# A screen of crystals of space group F-43m for a chosen formation energy

Among 11 crystals of space group F-43m, we looked for one with a formation energy of -3.246 eV/atom, within 0.100 eV/atom. The formation energy was calculated with BLYP in SIESTA, candidate by candidate.

The mean atomic mass did not need calculating. It was known for all candidates, as follows.

| candidate | mean atomic mass (u) |
|---|---|
| MgZrInIr | 105.64 |
| TiSiO4 | 23.32 |
| CsRbSiF6 | 40.05 |
| TiAlCuIr | 82.65 |
| MgZrAlIr | 83.68 |
| CsRbGeF6 | 45.00 |
| ZnIn4CuO8 | 51.16 |
| TiAlNiCu | 49.27 |
| CsRbVF6 | 42.59 |
| MgZnIn4O8 | 48.35 |
| ZnIn4CdO8 | 54.65 |

We relied on a trend seen in crystals of space group F-43m. Where the mean atomic mass was higher, the formation energy was mostly higher too. The next candidate was picked on that basis.

1. First came ZnIn4CuO8. Its formation energy was -1.372 eV/atom.
2. This was too high. We picked CsRbSiF6, with a lower mean atomic mass of 40.05 u. The result was -3.248 eV/atom.

This was the one. It met the target of -3.246 eV/atom, and the search ended after two runs.